## Which of the crystals of three elements has the wanted formation energy

This search goes through 12 crystals of three elements to find one whose formation energy is −0.7502 eV/atom, within 0.1000 eV/atom. Candidates are run one at a time with PBE in Quantum ESPRESSO. The table below lists the mean nearest-neighbour distance of every candidate, as known from earlier calculations.

\begin{tabular}{lr}
\hline
candidate & mean nearest-neighbour distance (Å) \\
\hline
ZrWN2 (R-3m) & 2.214 \\
Sc2CdO4 (spinel) & 2.144 \\
TlCo2S2 (I4/mmm) & 2.439 \\
FeCoF4 (Cmmm) & 2.023 \\
Sc5AlN6 (P31m) & 2.060 \\
ZnGa2Ir2 (I4/mmm) & 2.593 \\
Sr2FeH6 (Fm-3m) & 1.845 \\
SrTiO3 (cubic perovskite) & 2.132 \\
LaAl2Ge2 (P-3m1) & 2.692 \\
AlGaO3 (C2/m) & 1.847 \\
GaIn5P6 (P3m1) & 2.526 \\
Ba3Ru2O7 (I4/mmm) & 2.214 \\
\hline
\end{tabular}

The search is guided by a trend seen in earlier results for crystals of three elements. Those with a larger mean nearest-neighbour distance mostly also have a higher formation energy.

The first candidate is SrTiO3, and its formation energy comes out as −3.1498 eV/atom.

Since the value is too low, we pick LaAl2Ge2, whose mean nearest-neighbour distance is larger at 2.692 Å. The calculation gives −0.4753 eV/atom.

A straight line through the last two results puts the target at a mean nearest-neighbour distance of about 2.634 Å. Of the candidates left, ZnGa2Ir2 comes nearest (2.593 Å), and it gives −0.1081 eV/atom.

The result for ZnGa2Ir2 moved away from the target, against the rule of thumb, so the mean nearest-neighbour distance is not all that counts. The search goes on. Since the value is too high, we pick TlCo2S2, whose mean nearest-neighbour distance is smaller at 2.439 Å. The calculation gives −0.3333 eV/atom.

A linear estimate based on the last two results points to a mean nearest-neighbour distance of about 2.154 Å. The nearest candidate still available is Sc2CdO4, with 2.144 Å. It gives −2.8379 eV/atom.

That is too low, so the next candidate has a larger mean nearest-neighbour distance: ZrWN2, with 2.214 Å. It gives −0.7952 eV/atom.

That settles it after six runs: this crystal is the one we were looking for.